Which of 16 crystals that contain scandium has a formation energy of −1.07 eV/atom, within 0.10 eV/atom? To answer this, candidates are calculated one after another using MACE-MPA-0 in MACE 0.3.16. The candidates and their mean nearest-neighbour distance, as obtained in earlier calculations, are tabulated below.

| candidate | mean nearest-neighbour distance (Å) |
|---|---|
| Sc3In2N5 (C2/m) | 2.2546 |
| Sc2GaN3 (P-3m1) | 2.2029 |
| ScAl2InS6 (R3) | 2.4547 |
| ScTaV2Re2 (Imm2) | 2.7043 |
| YScBi2O6 (R3) | 2.2078 |
| Sc2ReO5 (P4/n) | 2.0011 |
| YSc2AlN4 (R-3m) | 2.2388 |
| ScMnIn2Ni4 (R-3m) | 2.6086 |
| Sr2ScTaO6 (P4/mmm) | 2.1526 |
| ScVIr6B (F-43m) | 2.2298 |
| ScInO3 (P6_3/mmc) | 2.0998 |
| Y3ScB8 (P6/mmm) | 2.1157 |
| ScGe2Sb3Se8 (C222) | 2.7764 |
| SrSc2TiO6 (P4/mmm) | 2.1435 |
| Sc3NO3 (R-3m) | 2.0699 |
| ScCu3S3 (R-3) | 2.3412 |

Previous results show a tendency, within crystals that contain scandium, for a larger mean nearest-neighbour distance to go with a higher formation energy. This informs the order in which candidates are examined.

First to be calculated is YScBi2O6, with a formation energy of −2.47 eV/atom.

The result lies below the target. The next choice, ScMnIn2Ni4, has a larger mean nearest-neighbour distance of 2.6086 Å and gives −0.26 eV/atom.

A straight line through the two most recent results gives an estimated mean nearest-neighbour distance of 2.4617 Å for the target. ScAl2InS6, whose mean nearest-neighbour distance of 2.4547 Å is the nearest available, gives −1.07 eV/atom.

The result is within tolerance of the target, which identifies this as the crystal sought.